Which of 10 crystals of space group P2/m has a formation energy of -1.889 eV/atom, within 0.070 eV/atom? The formation energy is calculated with LDA in CP2K 2026.2, one candidate at a time. Previous calculations provide the following volume per atom for the candidates.

```
candidate   volume per atom (Å³)
Al3Cu2Ag                   13.81
Al2Si2TeS                  23.51
MoSnTe4                    27.76
BiSbTeSe2                  28.26
AlInCu2O4                  11.49
GeSn3                      30.14
YScAlN3                    11.02
ZrSnSe4                    24.45
Ge3SeS2                    19.36
Sc8AlInN10                 10.77
```

Among crystals of space group P2/m, a larger volume per atom has mostly gone with a higher formation energy in earlier results. The search uses this as a guide. The search starts with Al2Si2TeS, which gives -0.453 eV/atom. The value is too high. The candidate Sc8AlInN10 has a smaller volume per atom, 10.77 Å³, and its result is -2.052 eV/atom. The last two results define a straight line that reaches the target at a volume per atom of about 12.07 Å³. The next candidate, AlInCu2O4 (11.49 Å³), gives -1.749 eV/atom. Since the value is above the target, the search moves to a smaller volume per atom. YScAlN3, at 11.02 Å³, yields -1.901 eV/atom. This crystal is the one sought, and the search stops after four runs.